# A screen of crystals of space group P3m1 by minimum optical phonon frequency

The goal was to find, among 9 crystals of space group P3m1, a crystal with a minimum optical phonon frequency of 18.31 cm⁻¹, give or take 4.00 cm⁻¹. Candidates were calculated one by one with r2SCAN in VASP. The table below shows the mean nearest-neighbour distance for every candidate, taken from earlier calculations.

```
candidate,mean nearest-neighbour distance (Å)
InB3N4,1.5975
TaSi2B,2.2790
Mg2TeSe,2.6305
Cd3HgSe4,2.6620
TaGe2B,2.2696
HfWC,2.1851
TaSn2B,2.4298
MoSi3C4,1.9096
In4SbAs2P,2.6410
```

This rule held for crystals of space group P3m1 in earlier results: those with a larger mean nearest-neighbour distance mostly had a lower minimum optical phonon frequency. It shaped the order of the search.

1. MoSi3C4 was calculated first. Its minimum optical phonon frequency came to 95.19 cm⁻¹.
2. With the result too high, the next pick was TaSi2B, whose mean nearest-neighbour distance was larger at 2.2790 Å. It gave 232.78 cm⁻¹.
3. The value for TaSi2B ended up further from the target, so the mean nearest-neighbour distance evidently did not settle everything. The search proceeded. Since the value was above the target, Cd3HgSe4 was tried next, with a larger mean nearest-neighbour distance of 2.6620 Å. The result was 21.11 cm⁻¹.

That was close enough to 18.31 cm⁻¹, so this crystal was the one the search had been looking for. It took three runs.